At which pressure does the density of YVCoAu (Amm2) reach 8.843 g/cm³, within 0.050 g/cm³? I ran PBE calculations in VASP to find out. The settings we could run are 0, 2.5, 5 and 10 GPa. Nothing in between was computed.

First run at 0 GPa: 8.539 g/cm³. Pressure raises the density. Given that the value is too low, 5 GPa is the sensible next setting, and it gives 9.054 g/cm³. Drawing a straight line through the last two results puts the target near 3.0 GPa. I ran the nearest setting, 2.5 GPa, and got 8.809 g/cm³. This one is inside the tolerance, and the search ends with three runs.